## Finding the strain along [001] under uniaxial stress that gives TiGa (P4/mmm) a chosen uniaxial stress

We want to find the strain along [001] under uniaxial stress at which TiGa (P4/mmm) has a uniaxial stress of 1.5 GPa, with a tolerance of 0.3 GPa. To do this, we run PBE calculations in Quantum ESPRESSO 7.5 at several settings. The calculations can only be run at the following settings: -2.4, -1.2, +1.2 and +2.4 %.

At -1.2 %, the starting point, the calculation yields -1.5 GPa.

The result so far is too low. Since more stretching needs more tensile stress, the next setting should lie on the side that corrects this, so we ran +2.4 %, which gave 3.1 GPa.

The last two runs define a straight line, and it meets the target at about +1.1 %. Since +1.2 % is the nearest setting we can use, we run there and find 1.5 GPa.

That is close enough to the target of 1.5 GPa, and no further runs were needed. In total the search took three runs.